Screening the electron affinity of single layers

The candidates are 14 single layers, and the target is an electron affinity of 5.61 eV, within 0.10 eV. Calculations with PBEsol in Quantum ESPRESSO treat them one at a time.

Earlier calculations give the band gap of each candidate, listed in the table below.

```
candidate     band gap (eV)
HgCl2                 2.457
VReTe4                0.723
MgAl2H8               4.472
CdHgCl4               2.714
CdPbBr4               2.959
AlGaPBr               0.435
ZrHfSn2N4Cl4          1.416
HfGeO3                2.864
AlS                   2.045
Na2SnH6S6             2.689
Sn4TeSe3              0.570
BiSb3Se2S4            0.682
NbReW2S8              1.127
ZrSn2Se6              0.253
```

The choice is guided by earlier results for single layers: in these, a larger band gap mostly comes with a smaller electron affinity. For AlGaPBr, the first candidate, the result is 4.94 eV. A value that is too low calls for a smaller band gap, so ZrSn2Se6, whose band gap is 0.253 eV, is calculated next, giving 5.60 eV. This is the crystal sought, and the search ends.